### Finding the share of N replaced by P that gives TaNb3N4 (Pmm2) the wanted density

The task is to find out at which share of N replaced by P the density of TaNb3N4 (Pmm2) equals 7.55 g/cm³, within 0.10 g/cm³, using calculations with r2SCAN in VASP 6.6.1. Only the settings 0, 25, 50, 75 and 100 % can be used for the runs, so we have to pick from this list.

At 50 %, the first calculation gives 8.43 g/cm³. Since the value is too high and we do not yet know which way to go, we add a run at 100 %, which gives 7.60 g/cm³. That is close enough to the target of 7.55 g/cm³, so the search stops here after two runs.